Crystals of four elements: screening by Debye temperature

This entry looks for a Debye temperature of 251.94 K, to within 20.00 K, among 14 crystals of four elements, calculating one candidate at a time with PET-MAD-S 1.6 in UPET 0.3.1. Earlier calculations already give the mean nearest-neighbour distance of every candidate, listed below.

```
candidate,structure,mean nearest-neighbour distance (Å)
AlGaIn4P6,P3m1,2.457
In4SbAsP2,Cm,2.600
ZnCdSi2As4,I-4,2.411
Ti2VCN2,I4/mmm,2.073
Mg3Cd5SeS7,R3m,2.501
Hf2WCN2,P3m1,2.234
SnPbTeS,C2/m,3.012
VCdBiO6,P-1,1.888
ZrTa2NbSi2,Fmm2,2.632
AlGa3Sb3P,Cm,2.517
Nb2Mo2Si7Ge,P4mm,2.600
MgHfCu2Te4,I-4,2.641
GaInBiP,P3m1,2.601
Zr4NbC3N2,Imm2,2.283
```

Among crystals of four elements, a larger mean nearest-neighbour distance has mostly gone with a lower Debye temperature in earlier results, so the choice is made with that in mind. Starting with MgHfCu2Te4, the result is 146.10 K. Too low. Next is Mg3Cd5SeS7, which has a smaller mean nearest-neighbour distance (2.501 Å), giving 235.26 K. That matches the target within tolerance, and the search ends with this crystal.